Calculations with PBE in the unnamed plane-wave code are used to track down the share of N replaced by C at which the density of TaVN2 (Pmm2) comes to 10.512 g/cm³, allowing a margin of 0.040 g/cm³. Runs are available at 0, 25, 50, 75 and 100 % and at no other settings.

The first run, at 100 %, gives 10.071 g/cm³.

Since the opening run was already at an extreme setting and fell short, the search could only move in one direction from there. It turned next to 50 %, which yields 10.534 g/cm³.

With that, the target of 10.512 g/cm³ is met within the tolerance, and two runs turned out to be enough.

Judging by interpolation between the runs, exactly 10.512 g/cm³ lies at around 52.4 %.